Among 11 crystals that contain sulfur, we look for a minimum optical phonon frequency of 48 cm⁻¹. A deviation of up to 3 cm⁻¹ is accepted. Candidates are calculated one by one with r2SCAN, using the unnamed code.

We already know the volume per atom of every candidate from earlier calculations. Here they are.

\begin{tabular}{lrr}
\hline
candidate & structure & volume per atom (Å³) \\
\hline
Zn3Cd3Se2S4 & P3m1 & 23.50 \\
Ta2S5 & C2/c & 21.85 \\
ZnHgSeS & Pmm2 & 24.20 \\
Cr2CdS4 & spinel & 19.42 \\
In4Se3S & Pm-3m & 24.58 \\
Y2S3 & P-3m1 & 23.51 \\
Mg2Zn2SeS3 & P3m1 & 21.91 \\
CaLa2S4 & I-42d & 23.58 \\
HfTiS4 & P2\_1/m & 18.99 \\
LaSc2S4Br & P4/mmm & 29.51 \\
Li3PS4 & I-42m & 19.54 \\
\hline
\end{tabular}

Among crystals that contain sulfur, earlier results link volume per atom and minimum optical phonon frequency: those with a larger volume per atom mostly have a lower minimum optical phonon frequency. This helps us pick.

1. The first candidate is Zn3Cd3Se2S4. Its minimum optical phonon frequency comes out at 27 cm⁻¹.
2. This is too low. So the next crystal should have a smaller volume per atom. We take Ta2S5, with volume per atom 21.85 Å³. It gives 48 cm⁻¹.

This is the crystal we wanted. It took two runs.